For Ni3Ag3Mo2 (Pm), the shear strain between [010] and [100] is sought at which the mean nearest-neighbour distance comes to 2.552 Å, within 0.001 Å. Each run is a calculation with PBE in CP2K. The set of settings at which calculations were possible is limited to 0, +1.5, +3 and +4.5 %.

At +3 %, the initial run yields 2.543 Å. As the value is too low and the direction of change is not yet known, a further calculation is performed at +4.5 %. It gives 2.536 Å. A linear estimate from the last two runs places the target near +1.1 %. The closest setting that can be used is +1.5 %, and there the value is 2.547 Å. Drawing a straight line through the two most recent results suggests about +0.1 %. The run is therefore made at 0 %, the nearest available setting, and yields 2.552 Å. The result is therefore within the tolerance, and the search concludes.